To locate the biaxial strain in the (10-10) plane at which GaCuO2 (R-3m) attains a band gap of 1.76 eV within 0.01 eV, we performed TASK calculations in VASP at several settings. The crystal structures were taken from an earlier relaxation with HSE06. Runs are available at -0.5, 0, +0.5 and +1 % and at no other setting.

The search opens with a run at -0.5 %, which gives 1.87 eV.

The extreme setting used in the first run produced a value that was too high, which leaves only one side of the range open. The run with +0.5 % follows and gives 1.76 eV.

The result therefore agrees with the target of 1.76 eV within the tolerance, and no further runs are needed.